This experiment searches 12 crystals that contain cadmium for a volume per atom of 25.916 Å³, with a tolerance of 0.600 Å³. The volume per atom of each candidate is obtained separately with PET-OMat-S in UPET. The candidates with their known mean atomic mass are as follows.

| candidate | mean atomic mass (u) |
|---|---|
| CdSnSe2 (R-3m) | 97 |
| ZnCdSn2PbSe5 (Cm) | 102 |
| CdNiO2 (R-3m) | 51 |
| ScCd (CsCl type) | 79 |
| Cd4TeSe3 (Amm2) | 102 |
| CdZnS2 (P-4m2) | 60 |
| GaInCdO4 (Imma) | 52 |
| MgCdS2 (P-4m2) | 50 |
| V2MnCdO7 (C2) | 35 |
| Mg2Cd5S7 (R3m) | 60 |
| MgCd4Hg3Se4S4 (P3m1) | 95 |
| HfCdO3 (Pnma) | 68 |

The choice is guided by earlier results for crystals that contain cadmium: in most of them, a higher mean atomic mass is accompanied by a larger volume per atom. The search starts with Mg2Cd5S7, which gives 25.269 Å³. Since the value lies below the target, HfCdO3 is chosen for its higher mean atomic mass of 68 u. Its result is 12.743 Å³. The outcome for HfCdO3 runs counter to the expected tendency. Clearly more than the mean atomic mass matters here. The search is continued. Since the value lies below the target, ZnCdSn2PbSe5 is chosen for its higher mean atomic mass of 102 u. Its result is 26.548 Å³. Above target. Next: CdSnSe2, lower mean atomic mass (97 u). Result: 25.878 Å³. That identifies the crystal in question, and the search stops here.